Among 14 films that contain tin, we seek an ionisation energy of 5.63 eV, allowing a deviation of 0.20 eV. Calculations with HSE06@PBE in GPAW 26.7.0 proceed one candidate at a time. All structures enter these calculations after a prior relaxation with PBEsol.

The starting point is the band gap of each candidate, which earlier calculations supply as follows.

```
candidate	crystal structure	film	band gap (eV)
Cs2SnI4Br2(110)	Imm2	6.6 Å	1.6
Sn2S3(010)	Pnma	7.6 Å	2.5
Ge2SnTe3(010)	Cm	8.5 Å	0.9
SnSiO4(010)	P2_1/c	4.6 Å	3.7
HfSnO4(100)	Cmmm	10.2 Å	2.8
Be5Sn5As4P6(110)	–	10 Å, As at the surface	0.9
Sn2PbO3(010)	P2_1/m	7.9 Å	1.5
SnSe2(110)	I-42d	10.2 Å	2.0
Ge4Sn2Te3Se3(010)	Cm	18.8 Å	0.6
SiGe2Sn(110)	I-42d	10.3 Å, H-capped	1.5
BeSnP2(110)	I-42d	7.6 Å	1.3
MgSnO3(0001)	R-3	14.1 Å	4.6
GeSnO4(110)	I4_1md	6.9 Å	3.3
Na2CdSnTe4(100)	I-42m	12.3 Å	1.4
```

Within films that contain tin, a crystal with a larger band gap mostly also has a higher ionisation energy, according to earlier results. The choice of the next candidate rests on this.

A first calculation, for MgSnO3(0001), returns 7.44 eV.

We are above the target and move to SnSiO4(010), whose band gap of 3.7 eV is smaller. This gives 9.32 eV.

The rule of thumb fails for SnSiO4(010), whose result lies further from the target. The band gap therefore does not determine everything, and we carry on. We are above the target and move to Ge2SnTe3(010), whose band gap of 0.9 eV is smaller. This gives 4.67 eV.

Since the result falls short of the target, the next candidate has a larger band gap. We take Cs2SnI4Br2(110) (1.6 eV) and find 6.30 eV.

Drawing a straight line through the two latest results, we expect the target at a band gap of roughly 1.3 eV. BeSnP2(110), with 1.3 eV, lies nearest among the rest. It yields 5.61 eV.

After five runs, BeSnP2(110) yields 5.61 eV and so meets the target.